### Adjusting the band gap of TaSbO5 (I4mm) by varying the pressure

We look for the pressure that brings the band gap of TaSbO5 (I4mm) to 2.12 eV within 0.01 eV, calculating with PBEsol in SIESTA. Lattice and atomic positions were taken from an earlier relaxation carried out with r2SCAN. Calculations are available only at the following settings: 0, 2, 4 and 8 GPa.

A first calculation at 0 GPa returns 1.82 eV. At the outer end of the range, the first run fell short of the target. This leaves one direction open, and the protocol continues with 4 GPa. The value obtained there is 2.04 eV. The last step went the right way but not far enough, so the next run is at 8 GPa, further on. It gives 2.11 eV. That is within the tolerance, and no further run is needed.